Crystals that contain lead screened by mean nearest-neighbour distance

The task is to find, among 11 crystals that contain lead, one with a mean nearest-neighbour distance of 2.461 Å, within 0.040 Å. Candidates are calculated one after another with PBEsol in the unnamed plane-wave code.

The mean atomic mass of each candidate is already known and is listed below.

```
candidate      structure  mean atomic mass (u)
Ge15Pb              P3m1                    81
SrHfTiPbO6           I-4                    62
Si4Ge3SnPb3C5         Pm                    71
BaTi2PbO6           Pmm2                    54
Cd4PbTe5            C2/m                   129
GeSn3Pb4              Cm                   157
CaLiPb             P-6m2                    85
ZnSiPb          P6_3/mmc                   100
TiRuPb2O6         P4/mmm                    66
Mn2GaCo4Pb          R-3m                    78
Sn5PbSe2S4          Amm2                    91
```

For crystals that contain lead, earlier results suggest that the mean nearest-neighbour distance is mostly larger where the mean atomic mass is higher. We use this as a guide. The first candidate is Cd4PbTe5, and its mean nearest-neighbour distance comes out as 2.999 Å. Since the result is above the target, the next candidate should have a lower mean atomic mass. We choose CaLiPb (85 u), which gives 2.987 Å. The result lies above the target, so we pick BaTi2PbO6, whose mean atomic mass of 54 u is lower. Its result is 2.036 Å. A linear estimate from the last two results places the target near a mean atomic mass of 68 u. The nearest remaining candidate is TiRuPb2O6 (66 u), which yields 2.107 Å. The result lies below the target, so we pick Ge15Pb, whose mean atomic mass of 81 u is higher. Its result is 2.478 Å. The result is within the tolerance, so this is the crystal we were looking for.